The search asks which of 11 crystals that contain zinc has an effective hole mass of 0.25 mₑ, within 0.02 mₑ. The effective hole mass is calculated with HSE06 in VASP 6.6.1, one candidate at a time. For each candidate, the band gap is already available from earlier calculations and is collected in the table that follows.

\begin{tabular}{lr}
\hline
candidate & band gap (eV) \\
\hline
ZnGeSbP (I2\_12\_12\_1) & 0.76 \\
ZnCd3Te3S (Amm2) & 0.87 \\
ZnSiN2 (R-3m) & 3.76 \\
ZnBeTeSe (Ima2) & 2.43 \\
Zn3HgSe4 (P-4m2) & 1.47 \\
Zn2GaAgS4 (I-42m) & 2.69 \\
ZnIn2Se2S2 (Cmm2) & 1.99 \\
ZnSiSbP (I2\_12\_12\_1) & 1.11 \\
ZnCdSn2Sb4 (I-4) & 0.31 \\
ZnSnAs2 (I-42d) & 0.70 \\
ZnTe (wurtzite) & 2.19 \\
\hline
\end{tabular}

The choice of candidates followed a trend seen in earlier results for crystals that contain zinc, where a larger band gap mostly comes with a larger effective hole mass. The first candidate is ZnSiN2, which gives 0.63 mₑ. Being above the target, this calls for a smaller band gap. The next candidate is therefore Zn3HgSe4, whose band gap of 1.47 eV leads to 0.26 mₑ. At 0.26 mₑ, the result for Zn3HgSe4 is close enough to 0.25 mₑ, and the search stops after two runs.